**Finding the biaxial strain in the (001) plane that gives CuO (P4_2/mmc) a chosen strain normal to the plane**

Which biaxial strain in the (001) plane gives CuO (P4_2/mmc) a strain normal to the plane of 1.002 %, within 0.200 %? This is found by calculation, with PBEsol in VASP 6.6.1. The choice is restricted to -2.4, -1.2, +1.2 and +2.4 %.

The search begins at +1.2 %, which gives -0.912 %. The value so far is too low. Since a crystal that is stretched in a plane usually gets thinner across it, the next setting is -2.4 %, on the side this points to. It gives 1.928 %. Drawing a straight line through the last two results puts the target near -1.2 %. At -1.2 %, the nearest available, the value is 0.943 %. This is close enough, and the search ends.